## Screening crystals that contain cadmium for a target maximum zone-centre phonon frequency without LO shift

This workflow searches 10 crystals that contain cadmium for one whose maximum zone-centre phonon frequency without LO shift equals 311 cm⁻¹ to within 20 cm⁻¹, calculating candidates one after another with PBEsol in Quantum ESPRESSO. Each candidate's mean atomic mass is already known and serves as a guide. The values are listed below.

| candidate | mean atomic mass (u) |
|---|---|
| AlInCdO4 (R3m) | 45.46 |
| MgCd3SeS3 (R3m) | 67.09 |
| Cd2Pd (I4/mcm) | 110.41 |
| MgZnCdTe3 (P3m1) | 97.48 |
| Cd4Te3S (Pm-3m) | 108.06 |
| ZnCd3Te4 (P-43m) | 114.13 |
| ZrCdO3 (R-3) | 50.33 |
| TiCdN2 (I-42d) | 47.07 |
| CdAu3 (Cu3Au type) | 175.83 |
| MgCd3Se3S (R3m) | 78.81 |

Earlier results for crystals that contain cadmium indicate that a higher mean atomic mass mostly goes with a lower maximum zone-centre phonon frequency without LO shift, and the workflow uses this to choose among the candidates. Beginning with ZrCdO3, the workflow obtains a maximum zone-centre phonon frequency without LO shift of 630 cm⁻¹. This is too high, so the next candidate should have a higher mean atomic mass. The choice is Cd4Te3S, whose mean atomic mass is 108.06 u, and it gives 148 cm⁻¹. Following a straight line through the previous two results, the target should lie at a mean atomic mass near 88.54 u. Of the crystals not yet calculated, MgZnCdTe3 (97.48 u) is closest, giving 268 cm⁻¹. From the last two points, a linear estimate suggests a mean atomic mass of roughly 93.69 u. The candidate nearest to this is MgCd3Se3S, with 78.81 u, and its result is 301 cm⁻¹. Since the result lies within the tolerance around the target of 311 cm⁻¹, this crystal is the one sought, and the search is complete.